The minimum direct gap of crystals of four elements and a search for a set value

Among 11 crystals of four elements, we search for a minimum direct gap of 3.1 eV, with a tolerance of 0.1 eV. The minimum direct gap is calculated for one candidate after another, with r2SCAN in VASP.

The following table gives the volume per atom of every candidate, taken from earlier calculations.

| candidate | volume per atom (Å³) |
|---|---|
| Ta2PbBi2O9 (I4/mmm) | 13.6 |
| LiYTeO (P3m1) | 21.3 |
| Al3Ga2As3P2 (R3m) | 21.8 |
| KZr2BiO6 (I-42m) | 13.8 |
| Zn4SiGeO8 (I-4) | 11.7 |
| Y3Ta2Al3O14 (C2) | 13.7 |
| Y2Sc2InN5 (R3m) | 13.0 |
| AgHgSI (Pmma) | 29.9 |
| KAlTeS (Pmm2) | 32.2 |
| GaPbBO4 (Pnma) | 12.3 |
| K6SbPTe8 (Amm2) | 38.6 |

Earlier results for crystals of four elements show a trend. Those with a larger volume per atom mostly have a smaller minimum direct gap. I used this to choose the next candidate. The first candidate is AgHgSI. Its minimum direct gap comes out as 1.6 eV. The value is too low, so the next crystal needs a smaller volume per atom. We try Al3Ga2As3P2 (21.8 Å³) and get 1.7 eV. This is too low. So we pick a crystal with a smaller volume per atom: Zn4SiGeO8, with 11.7 Å³. It gives 3.0 eV. That matches the target of 3.1 eV within the tolerance. The search ends with this crystal.